A target density among crystals of space group P4/nmm

The aim is a density of 4.44 g/cm³ (within 0.10 g/cm³) among 12 crystals of space group P4/nmm. PET-MAD-S 1.6 calculations in UPET treat one candidate at a time. For every candidate, mean atomic mass is known in advance:

```
candidate   mean atomic mass (u)
BaClF                       63.9
ZrSiO                       45.1
KCdSb                       91.1
CsNaSe                      78.3
NaLaMoO5                    42.2
ReMoO6                      47.3
CsZnBi                     135.8
BaCdSbF                     97.6
CsKTlAgCl6                  69.7
TaPd                       143.7
Ge2SeS                      64.1
MgAuP                       84.1
```

Among crystals of space group P4/nmm, a higher mean atomic mass has mostly gone with a higher density in earlier results. The choice of candidates follows this trend. We begin with MgAuP, obtaining 7.69 g/cm³. A lower mean atomic mass is needed, and ReMoO6 (47.3 u) is calculated next, returning 5.85 g/cm³. Since the value is too high, NaLaMoO5 is tried next, having a lower mean atomic mass of 42.2 u. It yields 4.38 g/cm³. The result matches the target of 4.44 g/cm³, so this crystal is the one sought.